Locating a crystal of required longitudinal speed of sound among crystals that contain tantalum

Which of 12 crystals that contain tantalum has a longitudinal speed of sound of 4.45 km/s, within 0.07 km/s? The longitudinal speed of sound is calculated with PET-OMAD-S in UPET 0.3.1, one candidate at a time. Known mean atomic masses of the candidates:

| candidate | mean atomic mass (u) |
|---|---|
| ZrTa2MoC2 (P3m1) | 95.5 |
| Ta4BC (I422) | 124.4 |
| TaV2 (cubic Laves) | 94.3 |
| Ta3V2WC6 (P-6) | 75.1 |
| TaW3Si8 (P2/m) | 79.8 |
| TaC (WC type) | 96.5 |
| TaNbP2 (C2) | 84.0 |
| TaP2 (C2/m) | 81.0 |
| Hf5TaCN5 (P3m1) | 96.3 |
| Ta3InC (Pm-3m) | 133.9 |
| Ta3Al5 (Pmmm) | 84.7 |
| TaNb (P2_1/m) | 136.9 |

For crystals that contain tantalum, earlier results suggest that a higher mean atomic mass usually comes with a lower longitudinal speed of sound, so the choice follows that trend.

The search begins with Ta4BC, and the result is 5.35 km/s. This is too high, so a crystal with a higher mean atomic mass is taken next: TaNb, with 136.9 u. It gives 3.85 km/s. Linear estimate from the last two results: the target should lie at a mean atomic mass near 131.9 u. The closest remaining candidate is Ta3InC, with 133.9 u. Its result is 4.45 km/s. Its result lies within the tolerance, so this is the crystal that was looked for.